At which pressure does the lattice parameter a of Ce4Cu2AuPd (Pmmm) come to 4.1468 Å, within a tolerance of 0.0020 Å? Calculations with PBE, carried out in VASP 6.6.1, are used to answer this. Runs were possible at 0, 1, 2, 3 and 4 GPa only, and the discussion below is confined to these settings.

A first run is made at 1 GPa, yielding 4.1385 Å. Because the value is too low and one run does not show which way to move, a second setting, 2 GPa, is tried. The result there is 4.1478 Å. The deviation from the target is within the tolerance. The search is accordingly complete after two runs.